Setting the phonon-limited hole mobility at 300 K of ZnBeTeSe (R3m) through the biaxial strain in the (0001) plane

Using PBEsol in Quantum ESPRESSO 7.5, I looked for the biaxial strain in the (0001) plane that brings the phonon-limited hole mobility at 300 K of ZnBeTeSe (R3m) to 318.4 cm²/(V s), to within 4.0 cm²/(V s). The mobility also draws on other calculations: HSE06 bands from VASP, and GGA electron–phonon couplings from Quantum ESPRESSO. Keep in mind that we can run it at -3, -2, -1 and 0 %, and at no other setting.

The first setting tried was 0 %, and it gave 242.7 cm²/(V s). The first run was at one end of the available settings, and its result came out too low. That leaves only the settings on one side, so the next run used -1 %, which gives 268.9 cm²/(V s). The linear estimate from the two latest runs is about -2.9 %. At -3 %, the nearest setting available, the result was 318.2 cm²/(V s). This result is close enough to 318.4 cm²/(V s), so no further runs are needed. The search took three runs in total.